Using PBEsol in VASP, we look for the pressure at which the density of TiSnPb2O6 (P4/mmm) equals 9.24 g/cm³ to within 0.03 g/cm³. For this question the available settings are 0, 5, 10 and 15 GPa. Intermediate values cannot be run.

At 0 GPa, the first calculation gives 8.77 g/cm³.

The result so far is too low, and pressure raises the density. On that basis the search continues with 10 GPa, which returns 9.23 g/cm³.

The result lies within the tolerance, which completes the search after two runs.